We search 8 crystals of four elements for one with an effective electron mass of 0.211 mₑ to within 0.030 mₑ, computing each candidate in turn with PBEsol in VASP 6.6.1. Earlier calculations give the minimum direct gap of each candidate:

```
candidate            minimum direct gap (eV)
LuBi2ClO4 (P4/mmm)                      1.45
Al2InSbP2 (P3m1)                        0.48
Ba3CaTa2O9 (P-3m1)                      3.38
AlInSn2O6 (R3)                          1.56
KCuH2O2 (C2)                            2.41
TiGe2SnO6 (P4mm)                        2.43
Zr2Pb4Sb2O13 (Imm2)                     2.07
MgGeCS (Pmm2)                           0.62
```

For crystals of four elements, a larger effective electron mass has mostly been found together with a larger minimum direct gap, and the selection relies on this.

For AlInSn2O6, the first candidate, the effective electron mass comes out as 1.301 mₑ.

To lower the result, the search moves to a smaller minimum direct gap with Al2InSbP2 (0.48 eV), which gives 0.113 mₑ.

The last two results, joined by a straight line, point to a minimum direct gap of roughly 0.57 eV. MgGeCS, with 0.62 eV, is nearest among those left and returns 0.372 mₑ.

Outcome of the search: no match. The guiding rule and the data so far call for a minimum direct gap between 0.48 eV and 0.62 eV. No untried candidate lies in this window. Across three runs, the closest value, 0.113 mₑ, was obtained for Al2InSbP2.